Finding the strain along [100] under uniaxial stress at which TaCoIrRu (Pmmm) reaches the wanted volume per atom

At what strain along [100] under uniaxial stress does TaCoIrRu (Pmmm) reach a volume per atom of 13.786 Å³, to within 0.005 Å³? I run r2SCAN calculations in VASP 6.6.1 to answer that. I can run the calculations at -1.6, -0.8, 0, +0.8 and +1.6 % and at no other settings.

At −1.6 %, the first run comes out at 13.758 Å³. At this point the result is too low, and stretching a crystal usually gives it more volume. That points to −0.8 %, and the run there gives 13.783 Å³. This meets the target 13.786 Å³ within the tolerance, so no further runs are needed.